Finding the thickness of a film with (11-20) faces that gives Zn2TeSe (P3m1) the band gap we want

We now use GPAW 26.7.0 and PBE to find out at what thickness of a film with (11-20) faces the band gap of Zn2TeSe (P3m1) comes to 2.14 eV, allowing a tolerance of 0.05 eV. The crystal structures used here had already been relaxed with PBEsol, which is a different method. We are limited to a fixed set of settings here, namely 4.1, 6.2, 8.3 and 10.3 Å, so no other values can be chosen.

We begin at 10.3 Å, which gives 1.71 eV. Because the first run was already at an extreme setting and came out too low, only settings in the other direction remain. We therefore move to 8.3 Å, which gives 1.99 eV. We are getting closer, but not yet there. Going further, to 4.1 Å, gives 2.74 eV. With the target bracketed by 4.1 Å and 8.3 Å, the next setting is 6.2 Å, which gives 2.17 eV. That is close enough to the target of 2.14 eV, and we can stop.

For reference, here are all of the runs from this example, in the order we made them.

```
thickness (Å),band gap (eV)
10.3,1.71
8.3,1.99
4.1,2.74
6.2,2.17
```